We look among 8 sheets that contain antimony for one with an ionisation energy of 6.6 eV, within 0.1 eV. The ionisation energy is calculated for one candidate at a time, with PBE+D3 in Quantum ESPRESSO. All geometries had been optimized with PBE+D3(BJ) before this work. For each candidate, the band gap is known from earlier calculations. The values are as follows.

| candidate | form | band gap (eV) |
|---|---|---|
| BiSbI6 | 2 layers | 2.2 |
| Sb2TeSe2 | 3 layers | 0.3 |
| Sb2S3 | 2 layers | 0.5 |
| BiSbTeSe2 | 2 layers | 0.6 |
| BiSbTe2Se | 2 layers | 0.4 |
| BiSbTe3 | 2 layers | 0.5 |
| SbBr3 | 4 layers | 2.3 |
| Bi3SbTe6 | single layer | 0.9 |

In earlier results for sheets that contain antimony, a higher ionisation energy mostly comes with a larger band gap. Candidates are chosen with this in mind.

The first candidate is Sb2TeSe2. Its ionisation energy comes out at 5.0 eV.

Since the value is too low, we try SbBr3. Its band gap of 2.3 eV is larger. The result is 6.5 eV.

This is the crystal sought. In total, two runs were made.